The aim is to identify, from 13 crystals that contain tin, a crystal whose minimum direct gap equals 0.281 eV with a tolerance of 0.070 eV. Candidates are calculated one after another with PBE+D3(BJ) in GPAW 26.7.0. The geometries used here were obtained from earlier relaxations with PBE.

Known values of the mean atomic mass for all candidates are summarised as follows.

```
candidate,structure,mean atomic mass (u)
SnSiO4,Cc,35.13
ZnSnO3,R-3,46.42
SiSnC2,P6_3mc,42.70
SnO2,Fd-3m,50.24
SrSn2PbO6,I-42m,62.82
Cs2SnI6,Fm-3m,127.33
SnO2,rutile,50.24
Cs2SnPbBr6,P4/mmm,107.12
SnSiO4,Cmmm,35.13
Cs2SnI3Br3,Fmm2,111.66
SnO2,I4/m,50.24
ZnCdSn2O6,Cm,51.12
Cs2Sn2I3Cl3,Pmmm,99.03
```

Previous results for crystals that contain tin reveal an inverse correlation: those with a higher mean atomic mass mostly exhibit a smaller minimum direct gap. This informs the order of evaluation.

The search starts with SnO2 (rutile), yielding 0.455 eV.

Since the result lies above the target, the next candidate should have a higher mean atomic mass. The choice is SrSn2PbO6 (62.82 u), giving 1.743 eV.

Contrary to expectation, SrSn2PbO6 takes the result further from the target. The mean atomic mass is thus not all that matters, and the search proceeds. Since the result lies above the target, the next candidate should have a higher mean atomic mass. The choice is Cs2SnI6 (127.33 u), giving 0.261 eV.

The target is reproduced within the tolerance, and this crystal is accordingly selected.